At what biaxial strain in the (001) plane does GaAs (zinc blende) have a maximum zone-centre phonon frequency without LO shift of 209.3 cm⁻¹, within 0.8 cm⁻¹? Calculations with GFN1-xTB in tblite 0.8.0 answer this. The data cover the settings -2, -1, 0, +1 and +2 % and no others.

The first run, at -2 %, gives 221.6 cm⁻¹. Too high a value at the very first setting, which lies at one end of the range, leaves settings on one side only. Of these, 0 % is tried next and gives 212.9 cm⁻¹. Drawing a straight line through the two latest results puts the target near +0.8 %. At +1 %, the nearest setting, the result is 209.7 cm⁻¹. The search is complete after three runs, since the result lies within the tolerance.